Adjusting biaxial strain in the (001) plane to reach a set band gap for BaSn2PbO6 (P4/mmm)

For BaSn2PbO6 (P4/mmm), the biaxial strain in the (001) plane giving a band gap of 0.981 eV within 0.020 eV is sought by calculation (PBE, GPAW 26.7.0). Only the following settings are open for runs: -1.6, -0.8, 0, +0.8 and +1.6 %.

At 0 % the first run gives 0.756 eV. Below target. To find the direction, a second run at -0.8 %: 0.871 eV.

From a linear estimate through the last two points, the target lies at about -1.57 %. The nearest setting available is -1.6 %, which gives 0.990 eV. The target was 0.981 eV, and this result is within tolerance. Done.